Which strain along [010] under uniaxial stress brings the Fermi velocity of AgW3 (P2/m) to 3.75 ×10⁵ m/s, within 0.01 ×10⁵ m/s, can be answered with PBEsol calculations in Elk, and that is what was done here. These calculations start from structures that had already been relaxed with PBE. Keep in mind that the available settings are limited to -3, -2, -1 and 0 %.

A first calculation at 0 % comes out at 3.69 ×10⁵ m/s. The first run used the setting at the very end of the range, and its result was too low, so the search continued with the settings on the only side left, beginning with -1 %. It gave 3.75 ×10⁵ m/s. This is close enough to the target of 3.75 ×10⁵ m/s, and the search ends after two runs.